The question was at which pressure the minimum direct gap of SiO2 (rutile) came to 7.96 eV, within 0.02 eV. This was answered by HSE06@PBE calculations in GPAW. The calculations started from structures already relaxed with PBEsol. Runs were possible only at 0, 2, 4 and 8 GPa.

First run at 0 GPa: 7.52 eV. The first run had used a setting at one end of the range, and its result was too low. Only settings on one side were left, so 2 GPa came next. It gave 7.63 eV. From a straight line through the last two points, the target lay at about 8.0 GPa. At 8 GPa, the nearest available setting, the result was 7.96 eV. This result was close enough to the target of 7.96 eV, within the tolerance, and the search was finished.